Calculations with PBE, performed in SIESTA, are used to determine the pressure at which the lattice parameter c of Co2PI (P-6m2) equals 6.291 Å to within 0.010 Å. Within this study, a crystal can be evaluated at 0, 5, 10 and 15 GPa only.

A first calculation is made at 15 GPa and returns 6.233 Å. So far the value is too low. It is known that pressure usually shortens the lattice parameters. The search therefore moves to 10 GPa, and the result is 6.291 Å. The target of 6.291 Å is thereby met within the tolerance, and the search stops here.